### Searching among crystals of space group I-42m for a wanted formation energy

Out of 10 crystals of space group I-42m, we look for a crystal whose formation energy comes to −3.42 eV/atom, allowing 0.10 eV/atom. Its formation energy is computed candidate by candidate with PBEsol in Quantum ESPRESSO. Before the search begins, it helps to recall the volume per atom of each candidate, which earlier calculations have already provided. These values are given in the following table.

| candidate | volume per atom (Å³) |
|---|---|
| NbV8MoSi6 | 13.2 |
| FeCu2GeS4 | 17.8 |
| Al2GaInN4 | 11.8 |
| Pt4TeS3 | 20.2 |
| BaAl2PbO6 | 11.2 |
| LaYAl2O6 | 10.4 |
| La4Mn3FeSi4 | 19.6 |
| CoCu2SnSe4 | 21.8 |
| La2CrO6 | 15.5 |
| Cu2ZnSnSe4 | 22.7 |

For crystals of space group I-42m, earlier results suggest that the volume per atom and the formation energy tend to rise together: a larger volume per atom mostly comes with a higher formation energy. This guides the choice of candidates.

Taking La4Mn3FeSi4 first, we obtain −0.53 eV/atom. Being above the target, the result points toward a smaller volume per atom, so we calculate LaYAl2O6 (10.4 Å³) and find −3.40 eV/atom. With that, the search is over, since this crystal matches the target within the tolerance after two runs.